### Which of the germanium-doped crystals has the wanted substitution energy

Target: a substitution energy of 7.4 eV, within 0.2 eV. Candidates: 14 germanium-doped crystals. Each is calculated in turn with PBEsol in Quantum ESPRESSO.

The change in volume per atom of each candidate is known from earlier calculations. The table lists them.

```
candidate   crystal structure                                                                defect  change in volume (%)
BPS4                      I-4                                            Ge-doped, cell of 30 atoms                 5.780
SiPbC2                   P3m1                                            Ge-doped, cell of 48 atoms                 0.548
GaInO3                    R3c                                            Ge-doped, cell of 40 atoms                 0.844
Al5GaN6                  P3m1                                            Ge-doped, cell of 48 atoms                 1.144
Sc3AlN4                  Cmmm                                            Ge-doped, cell of 32 atoms                 4.919
MgNi2Sb               Heusler                                            Ge-doped, cell of 32 atoms                -1.528
In5BP2N4                 P3m1                                            Ge-doped, cell of 36 atoms                -1.086
SrSi2                  P4_332                                            Ge-doped, cell of 24 atoms                 0.608
AlB2N3                  I-4m2                                            Ge-doped, cell of 30 atoms                 0.609
Al2AsP                    R3m  Ge-doped, +0.5% biaxial strain in the (0001) plane, cell of 28 atoms                -0.186
Ga5InAs4P2               P3m1                                            Ge-doped, cell of 36 atoms                 0.730
Sc3InN4                I4/mmm                                            Ge-doped, cell of 32 atoms                -1.292
Al3Ru2                 I4/mmm                                            Ge-doped, cell of 25 atoms                 0.042
Nb6AlAs                  Pm-3                                            Ge-doped, cell of 32 atoms                 0.132
```

Earlier results for germanium-doped crystals show that a larger change in volume per atom mostly goes with a higher substitution energy. This guides the choice.

Ge-doped AlB2N3 is calculated first. It gives 4.7 eV. This is too low. The next candidate is Ge-doped Sc3AlN4, whose change in volume per atom is larger, at 4.919 %. It gives 7.4 eV. This is the one that was looked for, with the target of 7.4 eV met.